Which of 9 films with (11-20) faces has a surface energy of 3.56 J/m², to within 0.07 J/m²? I answer it with r2SCAN in the unnamed code, one candidate after another. From earlier calculations, the candidates have the following values of mean nearest-neighbour distance.

\begin{tabular}{lrrr}
\hline
candidate & crystal structure & film & mean nearest-neighbour distance (Å) \\
\hline
GaIn2P3(11-20) & P3m1 & 6.1 Å & 2.4337 \\
ScTlS2(11-20) & P6\_3/mmc & 3.7 Å & 2.6170 \\
K2ZnCdBi2(11-20) & P-6m2 & 9.6 Å & 2.9556 \\
MgCdSeS(11-20) & P3m1 & 16.7 Å & 2.4806 \\
Ti2CoNi2Si4(11-20) & P3m1 & 7.7 Å & 2.2964 \\
RbPb2AsBr2(11-20) & P-6m2 & 6.4 Å & 3.0361 \\
Cd5TeSeS3(11-20) & R3m & 4.2 Å & 2.5164 \\
MoC(11-20) & WC type & 5.8 Å & 2.0866 \\
HgZnTe2(11-20) & R3m & 4.4 Å & 2.6263 \\
\hline
\end{tabular}

For films with (11-20) faces, earlier results show the surface energy mostly falling as the mean nearest-neighbour distance rises. I use this to pick the next candidate. First comes HgZnTe2(11-20). Its surface energy is 0.16 J/m². That is too low, so I take a crystal with a smaller mean nearest-neighbour distance next: MoC(11-20), whose mean nearest-neighbour distance is 2.0866 Å. It gives 3.55 J/m². It falls within the tolerance, so this crystal is the one, found after two runs.